**Search over share of O replaced by S for a chosen volume per atom of LuYO3 (R32)**

The question is at which share of O replaced by S the volume per atom of LuYO3 (R32) reaches 24.82 Å³, within 0.50 Å³. This is answered by calculations with r2SCAN in VASP. Runs can only be performed at the following settings: 0, 16.7, 50, 83.3 and 100 %.

At 0 %, a value of 14.13 Å³ is obtained. 50 % was taken next, giving 19.95 Å³. This follows because the first run, made at an extreme setting, was too low, so only settings on one side were left.

Moving in the same direction, a run at 83.3 % was made, since the last step did not go far enough. It yields 22.40 Å³. The last step went the right way but not far enough, so 100 % is tried next. It gives 24.58 Å³. With this, the tolerance is satisfied and the search was stopped.